**Matching a required density within crystals that contain hafnium**

The density is to be calculated, candidate by candidate, for 10 crystals that contain hafnium until one matches 8.145 g/cm³ within 0.200 g/cm³. All runs use PBE in VASP 6.6.1. Each candidate's mean atomic mass, known in advance, is given in the table.

| candidate | structure | mean atomic mass (u) |
|---|---|---|
| ZrHf2C2N | I4mm | 81 |
| HfTi3CN | Amm2 | 58 |
| Ba3SrHf4O12 | Im-3m | 70 |
| ZrHf2Se6 | P-3m1 | 102 |
| ZrHfNiP | Pm | 90 |
| HfSiSnO6 | P222_1 | 47 |
| KYHf2O6 | Amm2 | 58 |
| NaLiHfWO6 | R3 | 49 |
| HfIrMo2O8 | C2/m | 58 |
| Hf4CoCu | C2/m | 139 |

Guided by earlier results for crystals that contain hafnium, in which the density is mostly higher where the mean atomic mass is higher, the search proceeds accordingly. The search begins with KYHf2O6. Its calculated density is 6.883 g/cm³. To raise the result, the search moves to a higher mean atomic mass with Ba3SrHf4O12 (70 u), which gives 7.992 g/cm³. This is the crystal sought, and the search ends after two runs.